We look for the share of S replaced by Se that brings the maximum gap near the Fermi level of SiS2 (CdI2 type) to 1.93 eV. A deviation of 0.02 eV is allowed. The method is mBEEF, in VASP. The geometries used here were relaxed with another method, HSE06+D3. Runs are possible only at 0, 2.08, 3.12 and 5.56 %.

Start at 3.12 %. The result is 1.88 eV. The result is too low. To find which way to go, the next run is at 0 %. It gives 1.99 eV. From the last two runs, a straight line puts the target at about 1.7 %. The nearest setting is 2.08 %. There we get 1.89 eV. No available setting hits 1.93 eV. It lies between the results for 0 % and 2.08 %, and both are outside the tolerance. The best is 2.08 %, with 1.89 eV. A straight line between the two results gives about 1.2 %.